Finding the biaxial strain in the (10-10) plane that gives AlB5N6 (P3m1) the wanted mean nearest-neighbour distance

The question for AlB5N6 (P3m1) is which biaxial strain in the (10-10) plane puts its mean nearest-neighbour distance at 1.5296 Å, allowing 0.0020 Å either way. We find out with r2SCAN calculations in VASP. Only the settings -3.6, -2.4, -1.2 and 0 % were available for the calculations.

The first run, at 0 %, gives 1.5756 Å. The value so far is too high. Since stretching a crystal usually moves its atoms apart, the next setting should lie on the side that corrects this, so we try -2.4 %, which gives 1.5446 Å. Going by a straight line through the last two runs, the target lies at about -3.6 %. So the next run is at -3.6 %, the nearest possible setting, which gives 1.5298 Å. Since the result now agrees with the target within the tolerance, no further runs are needed.